**HfTi6N7 (I4/mmm): the biaxial strain in the (001) plane that gives a chosen strain normal to the plane**

Goal: the biaxial strain in the (001) plane at which the strain normal to the plane of HfTi6N7 (I4/mmm) reaches −0.404 %, within 0.080 %. Calculations use PBEsol in Quantum ESPRESSO. Calculations can be done for -2, -1, +1 and +2 % and for no other settings.

The first run is at −1 %. It gives 0.396 %.

Current value: too high. Since a crystal that is stretched in a plane usually gets thinner across it, the search moves toward +1 %. The run at +1 % gives −0.418 %.

This is within the tolerance. The search ends here.

By interpolation, the setting for exactly −0.404 % is about +0.97 %.